### Formation energy across crystals that contain bismuth

Question: which of 15 crystals that contain bismuth has a formation energy of −0.493 eV/atom, within 0.010 eV/atom? We calculate the formation energy one candidate at a time, using rVV10 in the unnamed plane-wave code.

We already have volumes per atom for all candidates from earlier calculations. They are listed below.

| candidate | structure | volume per atom (Å³) |
|---|---|---|
| GeSnBi4Se8 | C2/m | 28.9 |
| Ga2BiI | P3m1 | 36.8 |
| Ca2NbBiO6 | Pmm2 | 16.8 |
| GeSnBi4Te8 | C2/m | 34.7 |
| Bi4Te2SeS3 | Pm | 30.3 |
| GeBi2Te4 | R3m | 34.1 |
| GeBi2Te4 | R-3m | 33.9 |
| Bi8Se9 | R-3m | 30.8 |
| BiSb3Te6 | Pm | 34.7 |
| Ge2BiSbTe5 | R3m | 32.9 |
| In2Bi2Sb2Te9 | C2/m | 34.3 |
| Bi3SbTe6 | Pm | 35.7 |
| In2Bi2Te3S3 | Pm | 29.9 |
| BiSb2AsS6 | Cm | 25.3 |
| GeSnBi4S8 | C2/m | 25.9 |

Earlier results for crystals that contain bismuth show a trend. Those with a larger volume per atom mostly have a higher formation energy. We use this to guide the choice.

The first candidate is GeBi2Te4 (R-3m). Its formation energy comes out as −0.189 eV/atom. Above target. The next choice is Bi4Te2SeS3, with a smaller volume per atom of 30.3 Å³. Its result is −0.331 eV/atom. From a linear estimate, the target sits at a volume per atom of about 26.2 Å³. GeSnBi4S8 (25.9 Å³) is the closest candidate left. We get −0.489 eV/atom. This crystal meets the target of −0.493 eV/atom within the tolerance. We stop here, after three runs.